Matching a desired band gap within a set of crystals of space group I-4

Among 14 crystals of space group I-4, I looked for one with a band gap of 6.55 eV within 0.30 eV, calculating the band gap with LDA in GPAW for one candidate at a time. The crystal structures were relaxed beforehand with PBEsol.

The candidates and their known mean atomic masses are shown in the table below.

```
candidate   mean atomic mass (u)
Si5GeN8                       23
In2CuAgS4                     66
ZnGa2S4                       48
BeSO4                         18
LiSiBO4                       16
AlGaCdS4                      48
LiSiBS4                       25
BeTeO4                        33
LiZnPS4                       33
NiCu2PbS4                     65
ZnCdC4S4N4                    29
Cd5Te4Se                     115
GaCuI4                       107
BeSeO4                        25
```

Within crystals of space group I-4, earlier calculations show that the band gap mostly moves against the mean atomic mass, such that a higher mean atomic mass means a smaller band gap. The search followed this trend.

The search opened with GaCuI4, which yielded 1.61 eV.

Since the result is below the target, the next candidate was BeTeO4, with a lower mean atomic mass of 33 u. This gave 2.70 eV.

With the result too low, I selected LiSiBO4, which has a lower mean atomic mass of 16 u. It yielded 6.45 eV.

With this result inside the tolerance, I identified this crystal as the one sought.